Selection of crystals that contain zinc by shear modulus

The search seeks, among 13 crystals that contain zinc, one with a shear modulus of 13.8 GPa to within 0.7 GPa, calculating each candidate in turn with PBE+D3(BJ) in SIESTA. For each candidate, the formation energy from earlier calculations is as follows.

| candidate | formation energy (eV/atom) |
|---|---|
| ZnCdHgSe3 (P3m1) | -0.43 |
| ZnIn4HgS8 (F-43m) | -0.79 |
| ZnHgS2 (P3m1) | -0.58 |
| MgZn3Se4 (Pmm2) | -0.72 |
| MgZn3Te2S2 (P3m1) | -0.67 |
| Zn3CdO4 (P-43m) | -1.44 |
| MgZnO2 (R-3m) | -2.20 |
| ZnSe (wurtzite) | -0.58 |
| MgZnCdHgTe4 (I-4) | -0.36 |
| CaZn3O4 (P-43m) | -1.93 |
| MgZn3Cd2O6 (C2) | -1.53 |
| MgZnHg2Te4 (I-4) | -0.32 |
| ZnSn3O4 (Pmm2) | -1.24 |

Earlier results for crystals that contain zinc show that those with a higher formation energy mostly have a lower shear modulus, which guides the choice of candidates.

For MgZnO2, the first candidate, the shear modulus comes out as 84.9 GPa. The value is too high. MgZnCdHgTe4 is calculated next, because its formation energy of -0.36 eV/atom is higher. The result is 10.5 GPa. A straight line through the last two results puts the target at a formation energy of about -0.44 eV/atom. Of those left, ZnCdHgSe3 comes nearest (-0.43 eV/atom) and gives 13.8 GPa. It is thus the crystal sought, found after three runs.